This section identifies which of 12 crystals with the cubic perovskite structure has a lattice parameter a of 4.04 Å, within 0.05 Å. The lattice parameter a is calculated for one candidate at a time with PBE in CP2K.

The mean atomic mass of each candidate is already known and is listed below.

| candidate | mean atomic mass (u) |
|---|---|
| BaBiO3 | 78.9 |
| CsCuCl3 | 60.6 |
| SrMoO3 | 46.3 |
| BaZrO3 | 55.3 |
| KCaF3 | 27.2 |
| SrCuH3 | 30.8 |
| BaPbO3 | 78.5 |
| RbPbI3 | 134.7 |
| ScGaO3 | 32.5 |
| KTaS3 | 63.2 |
| BaTiS3 | 56.3 |
| CuPbH3 | 54.8 |

The choice of candidates rests on a trend seen in earlier results for crystals with the cubic perovskite structure, where a higher mean atomic mass mostly comes with a larger lattice parameter a.

BaZrO3 is taken first and gives 4.25 Å. Since the result is too high, SrMoO3 is chosen next for its lower mean atomic mass (46.3 u). Its calculation yields 4.01 Å. The result matches the target of 4.04 Å within the tolerance, so this is the crystal that was looked for.